**Which biaxial strain in the (0001) plane brings Zr3Al3C5 (P6_3/mmc) to the set density**

For Zr3Al3C5 (P6_3/mmc), the biaxial strain in the (0001) plane is varied until the density is 5.19 g/cm³ within 0.01 g/cm³. Each run is a PET-MAD-S 1.6 calculation in UPET. Runs are possible only at -1, 0, +1 and +2 %.

A first calculation at 0 % yields 5.11 g/cm³. Current result too low, and stretching a crystal usually lowers its density, so the search moves to -1 %. Result: 5.19 g/cm³. This is within the tolerance, so the search ends.